Which of the crystals that contain silver has the density I am after

I am searching 10 crystals that contain silver for a density of 7.03 g/cm³, within 0.10 g/cm³, calculating one candidate at a time with PBE in the unnamed code.

Candidates with their mean atomic mass, known in advance:

```
candidate   structure  mean atomic mass (u)
CuAg2Sn         P-6m2                  99.5
Li4CuAgSb2        R3m                  55.3
CdAg2GeSe4      I-42m                  89.6
ZrAgS2            R3m                  65.8
In2Ag5AuO4         Pm                  85.8
Cu3Ag3Sn2        P4mm                  94.0
AlAgSe2         I-42d                  73.2
In2Cd3Ag3        Fmmm                 111.3
GaAgO2       P6_3/mmc                  52.4
Ag3W4            Fmm2                 151.3
```

For crystals that contain silver, earlier results suggest that when the mean atomic mass is higher, the density is mostly higher as well. That guides my next pick.

First run: AlAgSe2, with a density of 4.81 g/cm³.

That is too low, so next is a crystal with a higher mean atomic mass: Cu3Ag3Sn2, at 94.0 u. It gives 8.97 g/cm³.

The linear estimate from the last two results is a mean atomic mass of about 84.3 u. The closest remaining candidate is In2Ag5AuO4, at 85.8 u, which gives 7.10 g/cm³.

Close enough to 7.03 g/cm³. This is the one.